**Matching a target minimum direct gap within a set of crystals of three elements**

Target: a minimum direct gap of 4.271 eV, within 0.200 eV, among 13 crystals of three elements. Candidates are calculated one at a time with MS2 in GPAW 26.7.0.

Formation energy from earlier calculations, by candidate:

| candidate | structure | formation energy (eV/atom) |
|---|---|---|
| Ga4SbAs3 | P-43m | -0.27 |
| Ga3SbAs2 | I-4m2 | -0.24 |
| LiInTe2 | P-4m2 | -0.65 |
| Al2AsP | R3m | -0.68 |
| GaB2P3 | I-4m2 | -0.28 |
| Rb2SiF6 | Fm-3m | -3.06 |
| TaGaPt | half-Heusler | -0.58 |
| CsClO3 | R3m | -0.68 |
| LiAgS | half-Heusler | -0.65 |
| ScAuSi | half-Heusler | -0.61 |
| VCu3Te4 | P-43m | -0.23 |
| LiLuO2 | I4_1/amd | -2.95 |
| ScInN2 | P3m1 | -0.84 |

The choice relies on earlier results for crystals of three elements: where the formation energy is higher, the minimum direct gap is mostly smaller.

The first candidate is Ga4SbAs3, with a minimum direct gap of 0.383 eV. Below target. ScInN2, whose formation energy is lower at -0.84 eV/atom, gives 1.436 eV. That is too low. Next comes a crystal with a lower formation energy: LiLuO2, at -2.95 eV/atom. It gives 4.175 eV. This crystal satisfies the search for 4.271 eV. Total: three runs.